Among 12 crystals that contain tellurium, we look for one with a volume per atom of 22.981 Å³, to within 0.500 Å³. Each candidate is calculated in turn with PBE, using CP2K.

The table below lists the known mean atomic mass of each candidate.

| candidate | structure | mean atomic mass (u) |
|---|---|---|
| Hg7Te5Se2 | R3m | 157 |
| Ga2Tl2Te3S | Cmcm | 120 |
| HgPbTeSe | R3m | 154 |
| CdSnTe3 | R3m | 123 |
| Mn2TeSe | P4/mmm | 79 |
| KLuTeS | R3m | 93 |
| CdSnTeSe | C2 | 109 |
| Hg5Te4S | I4/mmm | 155 |
| Zn3Te2S | I-4m2 | 81 |
| CdCu2PbTe4 | I-42m | 120 |
| GeSb2Te2S2 | Imm2 | 91 |
| Cs2TeI6 | Fm-3m | 128 |

Earlier results for crystals that contain tellurium show that those with a higher mean atomic mass mostly have a larger volume per atom, and this guides the choice.

We start with HgPbTeSe, which gives 39.801 Å³.

We are above the target, so we move to a lower mean atomic mass and take Zn3Te2S (81 u). The result is 26.443 Å³.

The result exceeds the target. Next comes Mn2TeSe, with a lower mean atomic mass of 79 u, and it gives 22.646 Å³.

That matches the target of 22.981 Å³, so this crystal is the one sought.